The question is which pressure gives HfTaNb2C4 (Cmmm) a lattice parameter c of 3.177 Å, to within 0.001 Å. I answered it with r2SCAN calculations in VASP 6.6.1. Runs are only available at 0, 1.5, 3 and 4.5 GPa.

A first run at 4.5 GPa gives 3.172 Å. The value is too low, and since pressure usually shortens the lattice parameters, the next run uses 1.5 GPa. It gives 3.182 Å.

A linear estimate from the last two runs points to about 3.0 GPa, so I ran the nearest setting, 3 GPa: 3.177 Å. That is close enough, so the search stops after three runs.